Mean nearest-neighbour distance of Ge2CSO (Cc) as a function of share of Ge replaced by Si: locating a target value

Using VASP 6.6.1 with PBE, a series of runs is made to locate the share of Ge replaced by Si at which the mean nearest-neighbour distance of Ge2CSO (Cc) matches 1.8029 Å to within 0.0060 Å. Runs may be carried out at 0, 25, 50, 75 and 100 %, and at no other settings.

At 50 %, the starting point, the result is 1.8201 Å.

That is too high, but which way to go is not yet known from one run. A trial at 75 % gives 1.8054 Å. The result is within tolerance, which concludes the search.